## Screening films with (11-20) faces for a target electron affinity

Which of 9 films with (11-20) faces has an electron affinity of 2.73 eV, within 0.10 eV? Candidates are calculated one at a time with PBE0@PBE in GPAW. Geometries were relaxed with PBEsol in a preceding step. From earlier calculations, the candidates have the following values of band gap:

| candidate | crystal structure | film | band gap (eV) |
|---|---|---|---|
| Al3GaO6(11-20) | R-3 | 7.3 Å | 5.6 |
| Ba2HF3(11-20) | R3m | 4.4 Å | 5.0 |
| LiAgCl2(11-20) | R-3m | 3.7 Å | 6.1 |
| BeCdSeS(11-20) | R3m | 3.9 Å | 4.5 |
| MgZnSeS(11-20) | P3m1 | 6.0 Å | 4.5 |
| Ca2BrCl3(11-20) | P-6m2 | 4.7 Å | 6.7 |
| CdSe(11-20) | wurtzite | 8.6 Å | 3.1 |
| GeTe(11-20) | – | 10 Å, Ge at the surface | 1.5 |
| In2AsP(11-20) | R3m | 6.3 Å | 1.7 |

Among films with (11-20) faces, earlier results show that a larger band gap mostly goes with a smaller electron affinity. This guides the choice of candidates. The search starts with CdSe(11-20), whose electron affinity comes out as 3.72 eV. This is too high, so the next candidate has a larger band gap: BeCdSeS(11-20), with 4.5 eV. It gives 2.78 eV. This is the crystal being looked for. The search ends after two runs.